Basal-plane lattice thermal conductivity at 300 K among crystals of space group R3m

The target is a basal-plane lattice thermal conductivity at 300 K of 7.16 W/(m K), within 1.00 W/(m K), among 12 crystals of space group R3m. Each candidate is calculated in turn with PET-OMAD-S, using UPET. The table lists the transverse speed of sound for each candidate, known from earlier calculations.

| candidate | transverse speed of sound (km/s) |
|---|---|
| Si3Ge | 3.90 |
| Al3In2As2P3 | 2.90 |
| Mg2BeCd2Te5 | 1.68 |
| AlGa3InAs5 | 2.54 |
| Sc3GaInN5 | 4.09 |
| Cd2TeS | 1.56 |
| AlGa3InP5 | 3.17 |
| Ga3In2Sb5 | 2.00 |
| Ga2In5Sb7 | 1.94 |
| Al5Sb4As | 2.67 |
| BaTiO3 | 2.98 |
| AlGa2In2Sb5 | 2.07 |

Among crystals of space group R3m, a higher transverse speed of sound has mostly gone with a higher basal-plane lattice thermal conductivity at 300 K in earlier results, and the search uses this to choose.

1. The first candidate is Mg2BeCd2Te5, with a basal-plane lattice thermal conductivity at 300 K of 3.89 W/(m K).
2. The value is below the target. A candidate with a higher transverse speed of sound, Ga2In5Sb7 at 1.94 km/s, gives 8.05 W/(m K).

This crystal matches the target of 7.16 W/(m K) and is the one that was looked for. The search ends after two runs.